The question is which of 9 films that contain magnesium has a minimum direct gap of 1.9 eV, to within 0.1 eV. To answer it, we calculate the minimum direct gap candidate by candidate, using r2SCAN+D3(BJ)-ATM in the unnamed code.

Here is the mean nearest-neighbour distance for each candidate, as found in earlier calculations:

| candidate | crystal structure | film | mean nearest-neighbour distance (Å) |
|---|---|---|---|
| Li2MgZrO4(100) | I-4m2 | 6.3 Å | 2.04 |
| MgZnO2(11-20) | R-3m | 6.0 Å | 1.99 |
| Mg4Zn3O7(100) | C2/m | 9.5 Å | 2.03 |
| MgGeN2(100) | Pna2_1 | 5.5 Å | 1.82 |
| Mg2ZnCd2S5(100) | Imm2 | 8.0 Å | 2.39 |
| Mg3Zn2O5(110) | I4/mmm | 8.5 Å | 2.09 |
| MgZn2O3(11-20) | P3m1 | 9.8 Å | 1.92 |
| Mg3Cd2O5(010) | Immm | 8.9 Å | 2.15 |
| MgSnO3(11-20) | R-3 | 8.0 Å | 2.00 |

To choose well, we use what earlier results show for films that contain magnesium, namely that a larger mean nearest-neighbour distance mostly comes with a larger minimum direct gap.

The first candidate is Mg2ZnCd2S5(100), which gives 2.7 eV.

That is too high, so next we try a crystal with a smaller mean nearest-neighbour distance: Mg3Cd2O5(010), whose mean nearest-neighbour distance is 2.15 Å. It gives 2.3 eV.

If we draw a straight line through the last two results, the target falls at a mean nearest-neighbour distance of about 1.91 Å. The closest remaining candidate is MgZn2O3(11-20) (1.92 Å), which gives 2.1 eV.

To bring the value down, we go to a crystal with a smaller mean nearest-neighbour distance: MgGeN2(100), at 1.82 Å. This gives 1.9 eV.

We have found our crystal, so the search is finished.